**Which of the crystals that contain ruthenium has the degree of spin polarisation near the Fermi level we want**

Finding which of the 11 crystals that contain ruthenium has a degree of spin polarisation near the Fermi level of 25 %, within 3 %, meant calculating the candidates one after the other, which I did with PBEsol in CP2K. I should add that the structures used here had already been relaxed with PBE. The table below lists the mean atomic mass of each candidate, which was already known.

| candidate | structure | mean atomic mass (u) |
|---|---|---|
| Sr2ZrRuO6 | I4/m | 46 |
| Sr2HfRuO6 | I4/m | 55 |
| CoPtRu2Si4 | Pm | 71 |
| CoCuRu2 | P-6m2 | 81 |
| BaSrHfRuO6 | F-43m | 60 |
| Sr2RuPbO6 | I4/m | 58 |
| AlNi6Ru | P4/mmm | 60 |
| CaHfRu2O6 | R32 | 52 |
| LaRuBi2O6 | R3 | 75 |
| Sr2TiRuO6 | I4/m | 42 |
| FeRu | R-3m | 78 |

In earlier results for crystals that contain ruthenium, the ones with a higher mean atomic mass mostly have a lower degree of spin polarisation near the Fermi level, so I picked candidates with that in mind.

1. The search began with BaSrHfRuO6, at 94 %.
2. This was too high, which called for a higher mean atomic mass. I chose CoCuRu2 at 81 u, and the result was 15 %.
3. On a straight line through the previous two points the target falls at a mean atomic mass of about 78 u. Taking the nearest candidate left, FeRu (78 u), gave 8 %.
4. Contrary to the rule of thumb, FeRu took the value further from the target, which shows that the mean atomic mass does not decide everything. The search went on nonetheless. To bring the value up, the next candidate needed a lower mean atomic mass, so I took CoPtRu2Si4 (71 u), which gave 23 %.

That makes this crystal the one being looked for, and the search stops here.